This search finds the uniaxial strain along z for which the shortest interatomic distance of Mo (bcc) equals 2.752 Å within 0.001 Å. Calculations: r2SCAN, the unnamed code. We can only run the calculations at 0, +0.5, +1, +1.5, +2, +2.5 and +3 %.

At +2 %, the first run gives 2.747 Å. Because stretching a crystal usually moves its atoms apart, a result that is too low calls for a move toward +3 %. That run gives 2.756 Å. A straight line through the last two points gives about +2.56 %. The nearest available setting is +2.5 %. It yields 2.752 Å. The result meets the tolerance. We stop here.